Which biaxial strain in the (0001) plane brings the in-plane stress of Sc2AlGaO6 (R3) to -12.59 GPa within 1.00 GPa? Runs with MACE-MPA-0 in MACE 0.3.16 answer this. The available settings are -3, -1.5, +1.5 and +3 %. No other settings can be run.

First run: -1.5 %, giving -6.15 GPa.
So far the result is too high. We know that more stretching needs more tensile stress. This points to -3 %, which gives -12.76 GPa.
The value is close enough. The search ends after two runs.
An interpolation between runs puts exactly -12.59 GPa at about -2.96 %.